For AlIn2N3 (P-3m1), which strain along [0001] under uniaxial stress gives a band gap of 1.21 eV? Within 0.01 eV is close enough. Calculations with PBEsol in Quantum ESPRESSO 7.5 will tell. The available settings are -2.4, -1.2, 0, +1.2 and +2.4 %. No others can be run.

Run one, at 0 %, returns 1.14 eV. This falls short of the target. One result alone does not show the direction, so the next run is at −1.2 %. It returns 1.18 eV. Fit a straight line to the last two points. It meets the target at about −2.1 %. So the next run is at −2.4 %, the nearest setting, and gives 1.21 eV. This is within the tolerance, so the search ends.

The runs above are summarised in the table that follows, in the order in which they were made.

| strain (%) | band gap (eV) |
|---|---|
| 0 | 1.14 |
| −1.2 | 1.18 |
| −2.4 | 1.21 |